Density of YSc2Al2InN6 (C2) as a function of strain along [010] under uniaxial stress

Which strain along [010] under uniaxial stress brings the density of YSc2Al2InN6 (C2) to 5.291 g/cm³? We accept results within 0.004 g/cm³. Each run is done with GPAW at the PBE level. Only the settings -1.6, -0.8, 0, +0.8 and +1.6 % are available for runs.

Run 1 is at +1.6 % and gives 5.213 g/cm³. The search stands at a value that is too low. It is known that stretching a crystal usually lowers its density. Following that, the next setting is 0 %. It gives 5.256 g/cm³. A straight line through the last two runs reaches the target at about −1.30 %. The nearest available setting is −1.6 %, which gives 5.299 g/cm³. The target lies between the results at −1.6 % and 0 %. So the next run is at −0.8 %, between them. It gives 5.278 g/cm³. No setting reaches the target of 5.291 g/cm³. The results for −1.6 % and −0.8 % lie on either side of it. Neither is within the tolerance. The closest is −1.6 %, with 5.299 g/cm³. A straight line between the two results reaches the target at about −1.30 %.